**Selecting from crystals that contain boron by density**

The aim is to find which of 14 crystals that contain boron has a density of 4.85 g/cm³, within 0.20 g/cm³. The density is calculated for one candidate at a time with LDA in GPAW 26.7.0. The mean atomic mass is already known for every candidate and is listed below.

| candidate | structure | mean atomic mass (u) |
|---|---|---|
| YRh3B | Pm-3m | 81.69 |
| AlBP2 | P3m1 | 24.93 |
| InB2As2P | P3m1 | 52.88 |
| K2GaBO4 | F-43m | 27.84 |
| LuYB4C4 | P4/m | 35.52 |
| BN | wurtzite | 12.41 |
| LaB6 | Pm-3m | 29.11 |
| B4BiP3 | Amm2 | 43.14 |
| CeBC | I4mm | 54.31 |
| GaBP2 | P3m1 | 35.62 |
| B4As3P | Cm | 37.37 |
| LaB2C2 | P4/mbm | 36.91 |
| Ta3B2 | P4/mbm | 112.89 |
| Al5BSb6 | P3m1 | 73.02 |

Among crystals that contain boron, a higher mean atomic mass has mostly gone with a higher density in earlier results. The choice of candidates follows this trend. The first calculation, for LuYB4C4, yields a density of 6.23 g/cm³. To bring the value down, K2GaBO4 is calculated next, with a lower mean atomic mass of 27.84 u. It yields 3.43 g/cm³. Joining the two most recent results by a straight line indicates a mean atomic mass of about 31.73 u. Among those left, LaB6 (29.11 u) lies nearest and gives 4.92 g/cm³. This crystal meets the target, which ends the search.